# Tuning the band gap of RbSbF6 (R-3) through the thickness of a film with (11-20) faces

For RbSbF6 (R-3), the goal is a band gap of 5.15 eV within 0.02 eV, and LDA calculations in CP2K 2026.2 are used to find the thickness of a film with (11-20) faces that achieves it. All structures had previously been relaxed with r2SCAN, a different method from the one used for the properties. Runs were possible at 3.9, 7.7, 11.6 and 15.5 Å and at no other settings, which limits the question to these points.

The search opens with a run at 11.6 Å, which gives 5.00 eV. This is too low, and a single run does not show which way to go, so a second run is made at 15.5 Å. It gives 4.94 eV. The previous step moved away from the target, so we turn to 7.7 Å, on the opposite side, which yields 5.14 eV. This meets the target of 5.15 eV within the tolerance, and the search stops.

Taken together, the runs form the sequence shown in the table below, from first to last.

\begin{tabular}{lr}
\hline
thickness (Å) & band gap (eV) \\
\hline
11.6 & 5.00 \\
15.5 & 4.94 \\
7.7 & 5.14 \\
\hline
\end{tabular}